The question is which biaxial strain in the (001) plane brings the density of Si3Sn (P-4m2) to 3.565 g/cm³, within 0.004 g/cm³. Runs with PET-OMat-S in UPET are used to find it. The available runs cover the settings -0.75, 0, +0.75 and +1.5 %. No other setting can be run.

The initial setting is 0 %. It gives 3.538 g/cm³.

It is known that stretching a crystal usually lowers its density. With the current value too low, this fixes the side on which the next setting lies. The run at −0.75 % gave 3.567 g/cm³.

This result lies within the tolerance, so the search ends here.

The setting for exactly 3.565 g/cm³, interpolated between the runs, is about −0.698 %.